Calculations with SevenNet-l3i5 in SevenNet are used to find, among 11 silicon-doped crystals, a crystal with a substitution energy of 0.88 eV, within 0.20 eV. The candidates are treated one at a time.

Values of the change in volume per atom, obtained in earlier calculations, are available for all candidates and are given below.

| candidate | crystal structure | defect | change in volume (%) |
|---|---|---|---|
| ZnGeN2 | R3m | Si-doped, −0.8% biaxial strain in the (0001) plane, cell of 28 atoms | 3.0 |
| FeCo2Ge | Heusler | Si-doped, cell of 32 atoms | -0.7 |
| BaCu4As2 | R-3m | Si-doped, cell of 28 atoms | -0.7 |
| Mg2GeSnO6 | R3 | Si-doped, cell of 40 atoms | -1.2 |
| Sc2Ge2O7 | C2/m | Si-doped, cell of 33 atoms | -1.6 |
| ZrHfO4 | P-4m2 | Si-doped, cell of 24 atoms | -3.2 |
| AlGaSbAs | P3m1 | Si-doped, cell of 36 atoms | -0.4 |
| YSc4N5 | R-3m | Si-doped, cell of 30 atoms | 3.9 |
| Ga4Sb3As | P-43m | Si-doped, cell of 32 atoms | -0.5 |
| LuAl2GaO6 | R3 | Si-doped, cell of 40 atoms | -0.7 |
| TiC | rock salt | Si-doped, cell of 54 atoms | 2.0 |

Among silicon-doped crystals, a larger change in volume per atom has generally been found to accompany a higher substitution energy in earlier results. The selection of candidates is guided accordingly.

As the first candidate, Si-doped FeCo2Ge is calculated, yielding a substitution energy of -0.72 eV. Since the result falls short of the target, the next candidate is chosen with a larger change in volume per atom. This is Si-doped AlGaSbAs, with a change in volume per atom of -0.4 %, and its calculation yields 0.90 eV. As this value is within the tolerance of the target, the search is concluded, and this crystal is the one sought.